Tuning the density of YGaFe3Bi (P-6m2) by strain along [1-100] under uniaxial stress

The goal is a density of 8.642 g/cm³ for YGaFe3Bi (P-6m2), within 0.010 g/cm³. The setting varied is the strain along [1-100] under uniaxial stress. Calculations use PBEsol in VASP. Runs are possible only at the following settings: -1.5, 0, +1.5 and +3 %.

A first calculation is made at 0 %. It returns 8.716 g/cm³. The value so far is too high. Since stretching a crystal usually lowers its density, the next setting is taken from the side this points to. That setting is +1.5 %. It gives 8.646 g/cm³. The result matches the target of 8.642 g/cm³ within the tolerance. No further runs are needed.